From 8 crystals of space group Amm2 that contain nitrogen, a crystal is to be identified whose band gap is 3.11 eV, within 0.07 eV. The band gap is obtained one candidate at a time from vdW-DF-cx calculations in SIESTA.

Earlier calculations provide the volume per atom for every candidate, as shown below.

| candidate | volume per atom (Å³) |
|---|---|
| AlGa3B2N6 | 12.06 |
| AlGaB2N4 | 8.35 |
| AlBN2 | 10.24 |
| Li4PC2N3 | 15.19 |
| Li4SiPCN3 | 16.94 |
| Li4Si2PN3 | 17.17 |
| HfPN3 | 14.42 |
| TiPN3 | 12.94 |

The choice is guided by earlier results for crystals of space group Amm2 that contain nitrogen: where the volume per atom is larger, the band gap mostly takes a smaller value.

Starting with Li4SiPCN3, the calculated band gap is 1.15 eV. The value is too low. Taking AlGa3B2N6 next, whose volume per atom is 12.06 Å³ and thus smaller, gives 2.18 eV. The result lies below the target. The next choice is therefore AlGaB2N4, whose volume per atom of 8.35 Å³ is smaller. Its result is 3.09 eV. The search is thus complete: this crystal meets the requirement within the tolerance.